Target: a density of 7.468 g/cm³ for LiTaO3 (R3c), within 0.005 g/cm³, set by strain along [0001] under uniaxial stress. Runs use PBEsol in VASP 6.6.1. The accessible settings are limited to -1.6, -0.8, 0, +0.8 and +1.6 %.

The search begins at -1.6 %, giving 7.490 g/cm³.

The current value is too high. It is known that stretching a crystal usually lowers its density, so the search moves to -0.8 % and obtains 7.466 g/cm³. The target 7.468 g/cm³ is met within the tolerance, which ends the search after two runs.